**Selection by work function within a set of films with (0001) faces**

The aim was to find, among 16 films with (0001) faces, a crystal whose work function equals 5.036 eV to within 0.080 eV. Each candidate was calculated in turn using PBE in CP2K.

Earlier calculations provide the mean nearest-neighbour distance of each candidate. These are collected in the following table.

| candidate | crystal structure | film | mean nearest-neighbour distance (Å) |
|---|---|---|---|
| Cu6RhSn(0001) | – | 8 Å, Rh at the surface | 2.615 |
| NbCo3(0001) | P6_3/mmc | 8.3 Å | 2.485 |
| Sc3Cd(0001) | P6_3/mmc | 15.6 Å | 3.134 |
| Hf3Sb(0001) | P6_3/mmc | 5.1 Å | 3.008 |
| Ru(0001) | hcp | 10.7 Å | 2.619 |
| In(0001) | – | 8 Å, In at the surface | 3.302 |
| Rh(0001) | hcp | 8.8 Å | 2.687 |
| Al3Ni2(0001) | P-3m1 | 4.9 Å | 2.444 |
| TaGe2(0001) | – | 11 Å, Ge at the surface | 2.613 |
| TaSiGe(0001) | P3_212 | 4.4 Å | 2.547 |
| Cu6IrSn(0001) | – | 8 Å, Ir at the surface | 2.605 |
| Lu(0001) | hcp | 16.1 Å | 3.412 |
| WSi2(0001) | P6_422 | 8.9 Å | 2.496 |
| Li5Sn2(0001) | R-3m | 13.2 Å | 2.835 |
| Te5S2(0001) | – | 14 Å, S at the surface | 2.600 |
| SnBi(0001) | – | 8 Å, Sn at the surface | 3.011 |

Among films with (0001) faces, earlier results show that a larger mean nearest-neighbour distance generally goes with a smaller work function. This trend guided the choice of candidates.

1. For the first candidate, SnBi(0001), the calculation gave 4.334 eV.
2. Since the value was too low, Ru(0001) was calculated next, its mean nearest-neighbour distance of 2.619 Å being smaller. The result was 5.025 eV.

The search therefore converged on Ru(0001), which gave 5.025 eV, after two runs.